## Tuning the maximum zone-centre phonon frequency without LO shift of AgCl (rock salt) through the pressure

Using PBE in VASP, we look for the pressure that brings the maximum zone-centre phonon frequency without LO shift of AgCl (rock salt) to 126.56 cm⁻¹, within 3.00 cm⁻¹. What we have to work with is a fixed set of settings, namely 0, 2, 4, 6 and 8 GPa.

The first run is at 0 GPa, and it comes out at 92.70 cm⁻¹. An extreme setting was tried first, and its value is too low. The search therefore moves to the remaining side, starting with 2 GPa, which yields 112.46 cm⁻¹. Drawing a straight line through the last two points puts the target near 3.4 GPa, so we go to 4 GPa, the closest available setting, and get 127.87 cm⁻¹. So we have hit the target of 126.56 cm⁻¹ within the tolerance, and it took three runs in total.

Here are all of those runs again, listed in the order we did them.

| pressure (GPa) | max. phonon at Γ, no LO shift (cm⁻¹) |
|---|---|
| 0 | 92.70 |
| 2 | 112.46 |
| 4 | 127.87 |